Target mean nearest-neighbour distance of MgZn2In2O6 (R3m) and the corresponding share of In replaced by Ga

The aim is to establish, by MACE-MPA-0+D3(BJ) calculations in MACE 0.3.16, the share of In replaced by Ga at which the mean nearest-neighbour distance of MgZn2In2O6 (R3m) equals 2.0104 Å to within 0.0030 Å. Runs are limited to 0, 25, 50, 75 and 100 %, and no intermediate settings are available.

The initial run was made at 75 % and gave 1.9685 Å. This is too low, and a single run does not show which way to go, so a second run was made at 50 %. It gives 1.9787 Å.

The step helped but did not go far enough. The next run, at 0 %, gives 2.0188 Å. The results at 0 % and 50 % straddle the target. A run at 25 %, in between, gives 2.0042 Å. Neither 0 % nor 25 % gives a result within tolerance, although the target of 2.0104 Å lies between them and no setting sits between the two. The closer of the pair is 25 %, with 2.0042 Å. Interpolating linearly gives an estimate of about 14 %.